The task is to find the biaxial strain in the (010) plane at which TiTa2NbSi8 (C222) has a volume per atom of 14.3 Å³, to within 0.1 Å³. The calculations use PBE in the unnamed code. The choice of settings is limited to -3.6, -2.4, -1.2 and 0 %.

A first run at 0 % returns 14.6 Å³.

The value so far is too high. Since stretching a crystal usually gives it more volume, the next run uses -2.4 %. It gives 14.1 Å³.

A straight line through the last two points hits the target at about -1.4 %. At -1.2 %, the closest available, we obtain 14.3 Å³.

This meets the target of 14.3 Å³ within the tolerance, and the search stops.